### Finding a target Debye temperature within crystals that contain thorium

Which of 11 crystals that contain thorium has a Debye temperature of 371.3 K, within 20.0 K? I calculate the Debye temperature with PET-MAD-S 1.6 in UPET, one candidate at a time.

Earlier calculations provide the volume per atom for each candidate, as follows.

```
candidate   structure  volume per atom (Å³)
Th2Al          I4/mcm                28.267
ThLaW2B8         Amm2                11.289
Th2Ag          I4/mcm                27.913
ThTiB4           Cmmm                11.225
ThSn3      Cu3Au type                26.096
Th3YN4          Pm-3m                16.418
ThCu2Ge2       P4/nmm                17.480
Th3LaZn2         Fmm2                27.223
ThAs        CsCl type                24.076
ThSc           P4/mmm                28.646
ThY3       Cu3Au type                32.484
```

My choice was guided by earlier results for crystals that contain thorium. In these, a larger volume per atom mostly comes with a lower Debye temperature.

Starting with ThCu2Ge2, I obtain a Debye temperature of 254.5 K.

The last result falls short, so I turn to ThLaW2B8, whose volume per atom of 11.289 Å³ is smaller. This gives 607.8 K.

A linear estimate gives a volume per atom of about 15.433 Å³. The nearest remaining candidate is Th3YN4 with 16.418 Å³, and its result is 363.6 K.

With this result, the search is complete. This is the crystal I was after.